The task is to find, among 13 point defects in crystals that contain nitrogen, one with a maximum gap near the Fermi level of 2.587 eV, give or take 0.080 eV. Each candidate is calculated in turn with PBEsol in Quantum ESPRESSO. For each candidate, the distance to the site's neighbours comes from earlier calculations. They are listed below.

| candidate | crystal structure | defect | mean distance to neighbours (Å) |
|---|---|---|---|
| ScAl2Ga3N6 | Cm | 16.7% C | 2.054 |
| Ga3InN4 | P3m1 | O-doped, cell of 32 atoms | 2.095 |
| Ge3N4 | Fd-3m | S-doped, cell of 28 atoms | 2.316 |
| BN | wurtzite | 4.17% C | 1.576 |
| Zr3Ge3N8 | R3 | Hf-doped, cell of 28 atoms | 2.092 |
| LiZnN | half-Heusler | Mg-doped, cell of 48 atoms | 2.101 |
| YScInN3 | C2/m | 16.7% Cd | 2.472 |
| Sc2InN3 | Immm | Al-doped, cell of 30 atoms | 2.153 |
| ScAl2GaN4 | P3m1 | Si-doped, cell of 32 atoms | 1.799 |
| ScN | zinc blende | 12.5% Mg | 2.129 |
| GaInN2 | P3m1 | Si-doped, cell of 36 atoms | 2.324 |
| SiGe5N8 | Pm | 20% Al | 1.857 |
| ScGaN2 | R-3m | Ti-doped, cell of 28 atoms | 2.128 |

For point defects in crystals that contain nitrogen, the distance to the site's neighbours and the maximum gap near the Fermi level tend to move in opposite directions. Earlier results show that a larger distance to the site's neighbours mostly means a smaller maximum gap near the Fermi level. The search follows that hint.

The first candidate is Ti-doped ScGaN2. Its maximum gap near the Fermi level comes out at 1.235 eV.

The result is too low. The next pick is SiGe5N8 with 20% Al, with a smaller distance to the site's neighbours of 1.857 Å. It returns 2.589 eV.

It lies within the tolerance, so this is the crystal that was sought. The search took two runs.